Which of 16 crystals of two elements has a bulk modulus of 146 GPa, within 5 GPa? The bulk modulus is calculated for one candidate at a time, with PET-MAD-S 1.6+D3(BJ) in UPET. The volume per atom of each candidate, known from earlier calculations, is listed in the following table.

| candidate | structure | volume per atom (Å³) |
|---|---|---|
| InTe | P-6m2 | 35.2 |
| SrS | rock salt | 27.2 |
| SnS2 | CdI2 type | 22.9 |
| GaP | wurtzite | 19.9 |
| SrTe | rock salt | 36.7 |
| TaP | I4_1md | 15.4 |
| ZnS | zinc blende | 19.3 |
| GaSb | zinc blende | 28.4 |
| Sb2Te3 | Pnma | 33.5 |
| ZnTe | P6_222 | 25.4 |
| AlP | zinc blende | 20.2 |
| RuP2 | Pnnm | 14.3 |
| BeTe | wurtzite | 22.3 |
| ZnTe | wurtzite | 28.0 |
| InN | wurtzite | 15.4 |
| Sb2Te3 | R-3m | 32.9 |

Among crystals of two elements, a larger volume per atom has mostly been found together with a lower bulk modulus in earlier results, and the selection was guided accordingly. SrS is calculated first. A bulk modulus of 55 GPa is obtained. The last value lies below the target. Moving to a smaller volume per atom, RuP2 (14.3 Å³) is calculated, and 148 GPa is obtained. The target of 146 GPa is matched within the tolerance by this crystal, and the search was closed after two runs.